Which of the films that contain arsenic has the required ionisation energy

Using the unnamed code at the r2SCAN+D3(BJ)-ATM level, we looked for a crystal among 15 films that contain arsenic whose ionisation energy is 5.653 eV, within 0.080 eV, one calculation at a time.

For each candidate, the band gap from earlier calculations is as follows:

\begin{tabular}{lrrr}
\hline
candidate & crystal structure & film & band gap (eV) \\
\hline
Sr2ZnAsP(110) & Cmc2\_1 & 16.3 Å & 1.05 \\
La5As4P(010) & Immm & 6.1 Å & 0.34 \\
BaCd2As2(10-11) & P-3m1 & 13.9 Å & 0.72 \\
AlGa3As2P2(010) & Cm & 9.8 Å & 1.16 \\
Al3InBAs5(11-20) & R3m & 7.9 Å & 1.23 \\
Ga2BSbAs2(11-20) & P3m1 & 9.7 Å & 0.82 \\
AlGa2As3(100) & Imm2 & 4.0 Å & 2.00 \\
AlGaIn4As6(010) & Cm & 18.9 Å & 0.94 \\
AlInSbAs(11-20) & P3m1 & 10.9 Å & 1.25 \\
CdGeAs2(110) & I-42d & 4.2 Å & 1.18 \\
Ag3AsS4(100) & Pmn2\_1 & 11.6 Å & 1.42 \\
Ga2SbAs(11-20) & P3m1 & 4.2 Å & 1.75 \\
Ga2InAs3(100) & Imm2 & 10.2 Å & 1.11 \\
Al6As5P(10-10) & P31m & 12.1 Å & 2.01 \\
In4AsP3(11-20) & P3m1 & 4.2 Å & 2.24 \\
\hline
\end{tabular}

The choice is guided by earlier results for films that contain arsenic: in these, a larger band gap usually comes with a higher ionisation energy.

1. For Sr2ZnAsP(110), the first candidate, the ionisation energy is 2.728 eV.
2. The result is below the target, so we moved to In4AsP3(11-20), whose band gap is larger at 2.24 eV. It gives 5.739 eV.
3. A straight line through the last two results puts the target at a band gap of about 2.21 eV. Of those left, Al6As5P(10-10) comes nearest (2.01 eV), and it gives 5.730 eV.

This crystal matches the target of 5.653 eV, and the search stops.